At which biaxial strain in the (100) plane does the in-plane stress of Mg2SiSnAs4 (I-4) come to -0.814 GPa, within 0.200 GPa? This was determined from HSE06 calculations in VASP 6.6.1. The available settings are limited to -2, -1, +1 and +2 %.

At +2 %, a value of 1.577 GPa is obtained. The value so far is too high. Since more stretching needs more tensile stress, the next run uses -1 %, which gives -0.858 GPa. With this, the tolerance is satisfied and the search was stopped.